Calculations with PET-OMAD-S in UPET are used to find, among 15 crystals of space group P3m1 that contain tin, one whose elastic constant C13 is 43.21 GPa within 2.00 GPa. Candidates are taken one at a time.

The following table lists the volume per atom of the candidates, drawn from calculations carried out earlier.

| candidate | volume per atom (Å³) |
|---|---|
| Si2Ge4SnPb | 25.485 |
| TaGeSnC | 17.964 |
| SrGaSnH | 21.153 |
| SnPb3 | 39.665 |
| CdSn2Se2S | 24.031 |
| HfGeSnC | 19.174 |
| Si7SnC8 | 11.005 |
| Si3GeSnC3 | 13.911 |
| Si3Sn5 | 28.623 |
| SiSn7 | 32.712 |
| Si5Sn | 22.148 |
| Si3SnPbC3 | 15.664 |
| Si4Ge2SnC3 | 15.232 |
| Ge9Sn4C3 | 20.815 |
| Si7Sn5 | 25.521 |

Previous work on crystals of space group P3m1 that contain tin shows that a larger volume per atom usually goes with a lower elastic constant C13. Within crystals of space group P3m1 that contain tin, this serves as a guide when choosing which candidate to calculate.

Beginning with SrGaSnH, the result is 24.90 GPa. Too low, so the search moves to a smaller volume per atom. Si4Ge2SnC3, at 15.232 Å³, yields 69.83 GPa. A linear estimate based on the last two results puts the required volume per atom at about 18.740 Å³. The nearest candidate left is HfGeSnC, with 19.174 Å³, and the calculation gives 65.12 GPa. The result is above the target, which points to a crystal with a larger volume per atom. Ge9Sn4C3, whose volume per atom is 20.815 Å³, gives 45.08 GPa. Ge9Sn4C3 meets the target with 45.08 GPa.